### CO2 (Pbcn): the pressure for a given density

The task is to find the pressure at which CO2 (Pbcn) has a density of 1.965 g/cm³, within 0.040 g/cm³. The calculations use PET-OMAD-S+D3(BJ) in UPET. Runs are possible only at 0, 2, 4 and 8 GPa.

At 8 GPa, the first calculation gives 2.376 g/cm³. So far the value is too high. It is known that pressure raises the density. This points to 4 GPa as the next setting. The result is 2.139 g/cm³. A linear estimate from the last two runs puts the target at about 1.1 GPa. The closest setting on offer is 2 GPa. It gives 1.962 g/cm³. This meets the target of 1.965 g/cm³. The search took three runs.